# Finding a crystal with a given ionisation energy among films with (100) faces that contain oxygen

Which of 13 films with (100) faces that contain oxygen has an ionisation energy of 5.5 eV, within 0.1 eV? To find out, we calculate the ionisation energy with HSE06@PBE in GPAW for one candidate after another. All crystal structures were first relaxed with PBEsol, and the calculations were then done on those structures. Earlier calculations give the band gap for every candidate, as shown in the following table.

| candidate | crystal structure | film | band gap (eV) |
|---|---|---|---|
| LaNbSi2O8(100) | I-4m2 | 3.4 Å | 3.49 |
| NbGaO4(100) | I-4m2 | 3.8 Å | 5.66 |
| Zn2GeSn2O8(100) | C2/m | 5.2 Å | 3.86 |
| SrHfO3(100) | I4/mcm | 5.7 Å | 5.09 |
| MgTa2O6(100) | P4_2/mnm | 4.7 Å | 5.33 |
| Sn3PbO8(100) | Cmmm | 10.2 Å | 1.66 |
| TaPO5(100) | – | 10 Å, O at the surface | 4.49 |
| Nb2SeCO2(100) | P2_1 | 5.4 Å | 1.93 |
| Hf5S2O8(100) | – | 12 Å, S at the surface | 2.66 |
| Mg2Ge3O8(100) | – | 10 Å, Mg at the surface | 4.95 |
| SiO2(100) | P4_12_12 | 5.0 Å | 7.62 |
| Li2GeO3(100) | Cmc2_1 | 14.4 Å | 5.56 |
| LiInO2(100) | I4_1/amd | 4.3 Å | 3.20 |

Earlier results for films with (100) faces that contain oxygen show that those with a larger band gap mostly have a higher ionisation energy. This guides the choice of the next candidate.

We start with MgTa2O6(100). Its ionisation energy is 9.3 eV.

The value is too high, which points to a smaller band gap. The next choice, Nb2SeCO2(100) at 1.93 eV, yields 5.5 eV.

This crystal is the one the search was for. It took two runs to find it.